The volume per atom across crystals that contain sulfur: looking for a given value

Among 13 crystals that contain sulfur, one with a volume per atom of 21.39 Å³ is wanted. Results within 0.40 Å³ count as a match. The volume per atom comes from PET-OMat-S calculations in UPET 0.3.1, done for one candidate after another.

Each candidate has a known mean atomic mass. These values are given below.

| candidate | structure | mean atomic mass (u) |
|---|---|---|
| CdSO4 | Cmcm | 35 |
| Sb2As2Te4SeS | Imm2 | 101 |
| MgS2 | Pa-3 | 29 |
| InTlS2 | R-3m | 96 |
| Au6TeSCl2 | C2 | 141 |
| Zn3HgTe3S | Pmm2 | 101 |
| Na6CS | P-6m2 | 23 |
| LiZrCuS3 | Cmcm | 43 |
| Mg2TeS | Cm | 52 |
| Cd5TeSeS3 | R3m | 86 |
| MgZn5Se2S4 | P3m1 | 53 |
| MgZn2S3 | Cm | 42 |
| CdHSCl | P6_3mc | 45 |

The choice of candidate follows earlier results. For crystals that contain sulfur, the mean atomic mass and the volume per atom mostly rise together.

The search begins with MgS2. Its volume per atom is 19.26 Å³. This is too low. The next choice is CdHSCl, which has a higher mean atomic mass of 45 u. Its result is 22.59 Å³. Following a linear estimate, the target should lie at a mean atomic mass of about 39 u. No remaining crystal is closer to this than MgZn2S3, at 42 u. Its result is 21.16 Å³. This crystal meets the target. No further candidates need to be checked.